# Selecting from crystals of space group I-4 by band gap

The task is to find, among 10 crystals of space group I-4, a crystal whose band gap is 3.607 eV to within 0.100 eV. Candidates are computed one by one with PBE in GPAW 26.7.0. For reference, the table below lists the formation energy of every candidate, taken from earlier calculations.

```
candidate   formation energy (eV/atom)
InTlCu2Se4                     -0.3440
AlGaCdTe4                      -0.4270
Ca2WMoO8                       -2.5965
ZrSi4GeN8                      -0.7568
AlTlCdTe4                      -0.3345
Al2CdS4                        -0.9841
AlInCdTe4                      -0.4287
AlInAg2Te4                     -0.3277
WSnS4                          -0.3586
WMoPb2O8                       -1.8789
```

Earlier results for crystals of space group I-4 show that those with a higher formation energy mostly have a smaller band gap. This guides the choice of the next candidate. Our first choice is AlInAg2Te4. Its band gap is 0.534 eV. To bring the value up, we pick Ca2WMoO8, whose formation energy of -2.5965 eV/atom is lower. This yields 3.551 eV. This is the crystal we were looking for, and the search ends here.